Which of 9 crystals of space group I4/mmm that contain platinum has a transverse speed of sound of 2.20 km/s, within 0.04 km/s? Candidates are calculated one by one with PET-OMat-S in UPET.

Mean nearest-neighbour distance of the candidates, from earlier calculations:

\begin{tabular}{lr}
\hline
candidate & mean nearest-neighbour distance (Å) \\
\hline
Co3Pt2Si10 & 2.346 \\
TaAl2Pt & 2.821 \\
Pd3Pt5 & 2.794 \\
Al8CoNiPt2Ru4 & 2.578 \\
Co3Cu2Pt2 & 2.536 \\
Ta8Pt & 2.847 \\
Fe2PdPt5 & 2.758 \\
Fe4Pt & 2.506 \\
Pd5Pt3 & 2.789 \\
\hline
\end{tabular}

Among crystals of space group I4/mmm that contain platinum, earlier results link a larger mean nearest-neighbour distance to a lower transverse speed of sound in most cases. The search uses this to pick the next candidate. Starting with TaAl2Pt, the transverse speed of sound comes out as 1.38 km/s. Result too low. Next candidate Al8CoNiPt2Ru4, mean nearest-neighbour distance 2.578 Å, smaller than before. Result 3.32 km/s. The last two points, joined by a straight line, reach the target at mean nearest-neighbour distance ≈ 2.718 Å. Next Fe2PdPt5 (2.758 Å): 2.18 km/s. This crystal is the one the search was looking for.